# Which of the crystals that contain boron has the minimum direct gap we want

Out of 13 crystals that contain boron, which one has a minimum direct gap of 3.682 eV, within 0.300 eV? We calculate minimum direct gap one candidate at a time with G0W0@PBE in VASP. Before any of this, the crystal structures were relaxed using PBEsol. We already have the mean atomic mass for every candidate, listed below.

| candidate | structure | mean atomic mass (u) |
|---|---|---|
| MgB2C2 | P-3m1 | 13.99 |
| BAsO4 | I-4 | 24.95 |
| AlGaBAs3 | P3m1 | 55.38 |
| BSb | zinc blende | 66.28 |
| NaAgB2H8 | P3m1 | 13.38 |
| Ga2InBN4 | Cm | 40.14 |
| AlGa2BN4 | Pm | 29.16 |
| BN | zinc blende | 12.41 |
| AlB2AsP2 | I-4m2 | 30.91 |
| Al2B3N5 | C2 | 15.64 |
| ScB2N3 | P3m1 | 18.10 |
| In2BP3 | I-4m2 | 55.56 |
| B2AsP | P3m1 | 31.88 |

Here's a helpful pattern: among crystals that contain boron, the mean atomic mass and the minimum direct gap tend to move in opposite directions. A higher mean atomic mass mostly means a smaller minimum direct gap. Starting with B2AsP, the result is 3.232 eV. Since the result is below the target, we pick AlGa2BN4 with its lower mean atomic mass of 29.16 u. That gives 3.869 eV. This crystal fits, and the search ends after two runs.